Target: a density of 3.231 g/cm³, within 0.300 g/cm³, among 12 crystals of two elements. Method: revPBE in SIESTA, one candidate per run.

The following table lists the candidates with their mean atomic mass, which is known beforehand.

```
candidate	structure	mean atomic mass (u)
SrO2	I4_1/amd	39.87
NiSn	R-3m	88.70
TiO2	Fd-3m	26.62
IrRu	CsCl type	146.64
SiO2	I-42d	20.03
HfO2	fluorite	70.16
MoO3	ReO3 type	35.99
TiO2	Pnma	26.62
Al2Pt	antifluorite	83.01
In2O3	R-3c	55.53
NbC	rock salt	52.46
MoN	wurtzite	54.98
```

For crystals of two elements, earlier results suggest that the mean atomic mass and the density mostly rise together. Candidates with a higher mean atomic mass are therefore expected to have a higher density.

1. The first run is for NiSn and gives 8.428 g/cm³.
2. The result lies above the target, which points to a lower mean atomic mass. The next candidate is SrO2, with 39.87 u, and it gives 3.258 g/cm³.

That is within the tolerance, so this is the crystal the search was meant to find.